### Finding a crystal with a chosen electron affinity among films with (001) faces that contain oxygen

Our question: which of 13 films with (001) faces that contain oxygen has an electron affinity of 1.5 eV, within 0.1 eV? We calculate the electron affinity for one candidate at a time, with PW91 in SIESTA 5.4.2. All structures had already been relaxed with PBEsol. The calculations here used those structures. Earlier calculations give the band gap of each candidate. They are listed below.

```
candidate       crystal structure                    film  band gap (eV)
Al2Si2O7(001)                   –  9 Å, Al at the surface            4.9
MnO2(001)                    Pnma                   7.0 Å            0.5
HfO2(001)                  P2_1/c                  10.3 Å            3.8
LiAlO2(001)              P4_12_12                   4.7 Å            3.6
HfSO(001)                   P2_13                   5.7 Å            2.6
AlGaSi2O7(001)                  –  9 Å, Ga at the surface            4.2
AlInSi2O7(001)                  –  9 Å, In at the surface            2.2
NaClO4(001)                  Cmcm                   3.6 Å            5.7
TiO2(001)                    C2/m                   6.3 Å            2.6
YNbO4(001)                   P2/c                  10.5 Å            3.4
ScAlSi2O7(001)                  –  9 Å, Sc at the surface            2.7
MgGeO3(001)                  C2/c                  10.2 Å            2.6
SiGeO4(001)                  P2_1                   7.0 Å            2.8
```

Among films with (001) faces that contain oxygen, a larger band gap mostly goes with a smaller electron affinity. This guides our choice. We start with Al2Si2O7(001). The result is 2.1 eV. Above the target, so the next candidate should have a larger band gap. NaClO4(001), at 5.7 eV, gives 1.5 eV. This crystal meets the target, 1.5 eV, and we stop after two runs.